Which of 9 crystals of space group R3m has an estimated Vickers hardness of 5.5 GPa, within 0.2 GPa? The estimated Vickers hardness is calculated with PET-OMAD-S in UPET, one candidate at a time.

The table below shows each candidate's mean nearest-neighbour distance, as found in earlier calculations.

```
candidate   mean nearest-neighbour distance (Å)
InBAs2                                   2.2264
GaBAs2                                   2.1725
GaInAs2                                  2.5018
In5Sb4As                                 2.7636
AlBAs2                                   2.1786
Si7Ge3                                   2.3681
Ga5Sb2As2P                               2.4609
In4SbP3                                  2.5739
In5As3N2                                 2.3559
```

Earlier results for crystals of space group R3m show that those with a larger mean nearest-neighbour distance mostly have a lower estimated Vickers hardness, which helps guide the choice.

1. For the first candidate, In5As3N2, the calculated estimated Vickers hardness is 3.8 GPa.
2. Since the value falls short, we turn to GaBAs2, with a smaller mean nearest-neighbour distance of 2.1725 Å. The result is 8.1 GPa.
3. The last two results, taken on a straight line, suggest a mean nearest-neighbour distance of roughly 2.2834 Å. Nearest to that among the rest is InBAs2 (2.2264 Å), giving 4.9 GPa.
4. By a straight line through the two latest points, the target corresponds to a mean nearest-neighbour distance of about 2.2163 Å. We pick AlBAs2, at 2.1786 Å, and get 7.5 GPa.

Result: no crystal found. The expected mean nearest-neighbour distance is somewhere between 2.1786 Å and 2.2264 Å, going by the data so far and the rule used to pick candidates. No untried candidate lies in that interval. For reference, the closest value came from InBAs2: 4.9 GPa.